# Finding the pressure at which P (Cmce) reaches a target lattice parameter c

The task is to find the pressure at which P (Cmce) has a lattice parameter c of 4.04 Å, to within 0.01 Å. Each run uses LDA in SIESTA 5.4.2. Runs can only be done at 0, 0.5, 1 and 2 GPa. Nothing in between is available.

Starting at 0 GPa, the calculation returns 4.09 Å. We know that pressure usually shortens the lattice parameters. With the value so far too high, the next setting to try is 0.5 GPa. It gives 4.04 Å. The target of 4.04 Å is met within the tolerance, and the search finishes after two runs.